At which biaxial strain in its plane does the mean nearest-neighbour distance of Sn2TeS (single layer) come to 2.7379 Å, within 0.0010 Å? We answer this with PET-OMat-S calculations in UPET 0.3.1. We can run the calculation at 0, +1, +2 and +4 %, and at no other setting.

First run: at 0 %, the value is 2.7501 Å. An extreme setting was tried first. The value there is too high. Only one direction is left open. Setting +2 % is run next. It yields 2.7352 Å. The runs at 0 % and +2 % lie on either side of the target. A run at +1 %, between them, follows. It returns 2.7426 Å. The target 2.7379 Å lies between the results for +1 % and +2 %. No setting exists between these two. Neither result is within the tolerance. The best available is +2 %, giving 2.7352 Å. A line through both results meets the target at roughly +1.6 %.